### Crystals that contain silicon: screening by minimum direct gap

The question here is which of the 12 crystals that contain silicon comes to a minimum direct gap of 1.04 eV, to within 0.20 eV. Calculations are done one candidate at a time, with GFN1-xTB in tblite. Geometry relaxation was done separately with PBEsol, and the resulting structures were used as they stood. Each candidate's mean atomic mass, known in advance, is as follows.

```
candidate	mean atomic mass (u)
Si15Ge (P3m1)	31
SiC (wurtzite)	20
Si6PbC7 (R3m)	33
SiC (zinc blende)	20
Si5Ge6Sn (Cm)	58
ZrSi4C5 (P3m1)	26
Si4SnC5 (P3m1)	29
Si3N4 (P31c)	20
Si7Ge (R3m)	34
SiC (rock salt)	20
HfSi3C4 (P3m1)	39
Si4SnC5 (Cm)	29
```

For crystals that contain silicon, earlier results link a higher mean atomic mass to a smaller minimum direct gap in most cases, so candidates were chosen with this in mind.

Starting with SiC (wurtzite), the calculated minimum direct gap is 4.49 eV.

To bring the value down, a candidate with a higher mean atomic mass is needed. Si7Ge, whose mean atomic mass is 34 u, gives 0.99 eV.

The search ends with this crystal, whose result is within the tolerance.